Using the unnamed code with PBE, we search for the biaxial strain in the plane normal to [001] at which the volume per atom of GaN (zinc blende) equals 12.02 Å³, allowing 0.02 Å³. Runs can be performed at -0.5, 0, +0.5, +1 and +2.5 %, but not at any intermediate setting.

A first run at 0 % gives 11.76 Å³. So far the value is too low. We know that stretching a crystal usually gives it more volume, so the search continues with +0.5 % and obtains 11.82 Å³. A linear estimate from the last two results points to about +2.17 %, so we run at +2.5 % and obtain 12.03 Å³. The target is met at +2.5 %, with 12.03 Å³, after three runs.